The aim here is to find the biaxial strain in the (0001) plane that gives CdSe (wurtzite) a density of 5.496 g/cm³ within 0.010 g/cm³. All calculations were done with r2SCAN in VASP. Only -2.4, -1.2, 0, +1.2 and +2.4 % can be used as settings.

Starting at -1.2 %, I obtain 5.565 g/cm³.

At this point the result was too high. It is known that stretching a crystal usually lowers its density, so the next run used 0 % and gave 5.493 g/cm³. The value is within the tolerance, so the search was complete after two runs.